# Finding a crystal with a chosen linear thermal expansion coefficient at 300 K among crystals that contain magnesium

Among 14 crystals that contain magnesium, we seek one whose linear thermal expansion coefficient at 300 K equals 33 ×10⁻⁶/K within 1 ×10⁻⁶/K, evaluating the candidates one after another with PBEsol in VASP 6.6.1. The table below gives the formation energy of each candidate, taken from earlier calculations.

| candidate | structure | formation energy (eV/atom) |
|---|---|---|
| MgSe | zinc blende | -1.2149 |
| MgZn3O4 | Cm | -1.7982 |
| Mg3PbS4 | Pm-3m | -1.1070 |
| LiMg2Ag3 | P-3m1 | -0.2308 |
| MgAgSb | half-Heusler | -0.2555 |
| MgS | rock salt | -1.4916 |
| BaMg2Bi2 | P-3m1 | -0.6495 |
| MgNiAs | half-Heusler | -0.4319 |
| MgPd | CsCl type | -0.6966 |
| Mg5Cd | P-62m | -0.0490 |
| Mg2TiSnO6 | R3 | -2.6127 |
| Na4Mg3ZnAs4 | I-42m | -0.5678 |
| Li7Mg | P-6m2 | -0.0190 |
| MgCuSb | half-Heusler | -0.2889 |

Previous results for crystals that contain magnesium suggest that their linear thermal expansion coefficient at 300 K mostly rises with the formation energy, being larger where the formation energy is higher. This relation guided which candidates were tried.

1. For the first candidate, MgPd, the calculation gives 15 ×10⁻⁶/K.
2. With the result too low, the search moves to Li7Mg, whose formation energy of -0.0190 eV/atom is higher, and obtains 33 ×10⁻⁶/K.

Its value matches the target of 33 ×10⁻⁶/K within the tolerance, so this crystal is the one the search was looking for.